A minimum direct gap of 0.470 eV, within 0.004 eV, was sought for B2PN (P-6m2) by varying the pressure. All runs were performed with rev-vdW-DF2 in VASP. Results can be obtained at 0, 1.5, 3, 4.5 and 6 GPa, and at no other settings.

The first run, at 0 GPa, gave 0.492 eV. With the first run placed at the end of the range and its value found to be too high, the settings on one side were excluded. The calculation at 1.5 GPa followed and gave 0.469 eV. This meets the target of 0.470 eV: at 1.5 GPa, 0.469 eV is obtained. The search required two runs. By interpolation between the runs, a value of exactly 0.470 eV would be reached at about 1.43 GPa.